Search for the biaxial strain in the (0001) plane that gives VMo3Se4S4 (P3m1) a target mean nearest-neighbour distance

The question is at which biaxial strain in the (0001) plane the mean nearest-neighbour distance of VMo3Se4S4 (P3m1) reaches 2.4313 Å, within 0.0007 Å. Calculations with PBE+D3(BJ) in VASP answer it. Runs are possible only at the following settings: -0.5, 0, +0.5 and +1 %.

Run 1: 0 %. Result: 2.4290 Å.
Status: the value is too low. Known relation: stretching a crystal usually moves its atoms apart. Next setting: +0.5 %. Result: 2.4326 Å.
The settings 0 % and +0.5 % are neighbours in the range. The target of 2.4313 Å lies between their results. Neither result is within the tolerance. The closer one is +0.5 %, with 2.4326 Å. A straight line between the two results reaches the target at about +0.32 %.